We ask at which thickness of a film with (10-10) faces the minimum direct gap of GaSb (wurtzite) reaches 1.57 eV, within 0.05 eV, and answer with PBEsol calculations in GPAW. Runs are available at 3.7, 7.5, 11.2 and 14.9 Å and at no other setting.

We start at 11.2 Å and obtain 0.63 eV. The first value falls below the target, and a single run leaves the direction open. A run at 14.9 Å gives 0.58 eV.

The last change takes the value away from the target, so we calculate at 7.5 Å, on the other side, and get 0.66 eV. The value moves toward the target without reaching it, so the next run goes further, to 3.7 Å, and yields 1.57 eV. This is within the tolerance, so the search ends.